We determine, with PBEsol in FLEUR MaX-R8.1, the biaxial strain in the (010) plane at which CaMgH4 (P2_1/m) attains a minimum direct gap of 2.86 eV to within 0.01 eV. Geometries come from an earlier relaxation with PBE. The accessible settings are restricted to -2.25, -1.5, -0.75 and 0 %.

We begin at 0 % and obtain 2.96 eV. An end setting was tried first, and its result exceeded the target. Settings on one side are left, so −1.5 % is run next, yielding 2.89 eV.

From a straight line through the last two points, the target lies near −2.14 %. The run at −2.25 %, closest to it, yields 2.86 eV. The result lies within tolerance, so the search stops after three runs.